## Target formation energy: a search through crystals that contain scandium

Calculations with PET-OMat-S in UPET were run on 13 crystals that contain scandium, one at a time, to find one whose formation energy reached -0.97 eV/atom within 0.04 eV/atom.

Values of mean nearest-neighbour distance from earlier calculations, one per candidate:

```
candidate     structure  mean nearest-neighbour distance (Å)
YScAl2N4           Pmm2                                 2.11
Y2ScN3             Immm                                 2.36
ScAu3          P6_3/mmc                                 2.94
ScAlGaN3           I4mm                                 2.04
ScAuTe2             R3m                                 2.77
ScZr2InN4          Cmmm                                 2.29
MgScBiSb         P4/nmm                                 3.07
ScVSi2           Pmc2_1                                 2.49
Y2Sc3InN6            Cm                                 2.29
YSc2In2N5          I4mm                                 2.28
ScTi4Ta           F-43m                                 2.84
CaScBiTe2Se2       P2/m                                 2.85
ScInN2             R-3m                                 2.29
```

The next candidate was chosen using earlier results for crystals that contain scandium, in which a larger mean nearest-neighbour distance mostly came with a higher formation energy.

1. Started with ScInN2, which gave -0.82 eV/atom.
2. Above target, so the search went to YSc2In2N5, whose mean nearest-neighbour distance of 2.28 Å is smaller. Result: -0.98 eV/atom.

The value fell within the tolerance, so the search ended with this crystal.